The question is which of 11 crystals with the rock-salt structure has a maximum zone-centre phonon frequency without LO shift of 540.0 cm⁻¹, within 20.0 cm⁻¹. The maximum zone-centre phonon frequency without LO shift is calculated with LDA in CP2K, one candidate at a time. The following table gives the bulk modulus of the candidates. These values come from earlier calculations.

| candidate | bulk modulus (GPa) |
|---|---|
| TiC | 291.1 |
| CdO | 160.0 |
| YSe | 95.8 |
| ZnTe | 69.4 |
| FeO | 238.4 |
| AlN | 267.5 |
| CdTe | 61.5 |
| PbTe | 49.0 |
| ZrC | 254.0 |
| CuO | 224.9 |
| SnAs | 76.1 |

Earlier results cover crystals with the rock-salt structure. Within this group, the maximum zone-centre phonon frequency without LO shift is mostly higher when the bulk modulus is higher. This trend guides the next choice.

The search starts with CdO. The calculated maximum zone-centre phonon frequency without LO shift is 265.7 cm⁻¹.

The result falls short. The search moves to a higher bulk modulus. The candidate is AlN, at 267.5 GPa. The result is 476.3 cm⁻¹.

The last result is too low. A crystal with a higher bulk modulus is next. This is TiC, with a bulk modulus of 291.1 GPa. It gives 553.8 cm⁻¹.

This is the crystal looked for. The search concludes.